The question was at which biaxial strain in the (010) plane the strain normal to the plane of NaAlAsI (Fmmm) reached -0.43 %, within 0.04 %. It was answered with PBE calculations in VASP. Runs were available for -1, -0.5, +0.5 and +1 %, and only for these.

A first run was made at +0.5 %. It gave -0.21 %.
+1 % was run next and gave -0.41 %. It lay on the side indicated by physics, since a crystal that is stretched in a plane usually gets thinner across it and the value so far had been too high.
With this the target of -0.43 % was met within the tolerance, and the search stopped.